At which share of S replaced by Te does the lattice parameter a of WMo3Se3S5 (Pm) reach 5.5564 Å, within 0.0200 Å? Calculations with rev-vdW-DF2 in VASP answer this. The available settings are limited to 0, 20, 60, 80 and 100 %.

Starting at 80 % gives a value of 5.8534 Å. Too high, but the direction is not yet known, so the next run is at 100 %. It gives 5.9535 Å. A linear estimate points to roughly 21 %, so the next run is at the nearest setting, 20 %. It gives 5.6274 Å. By a straight line through the two latest values, the target lies at about 3 %. At 0 %, the nearest setting, the result is 5.5653 Å. The value is close enough to the target, so no further run is needed. The search took four runs.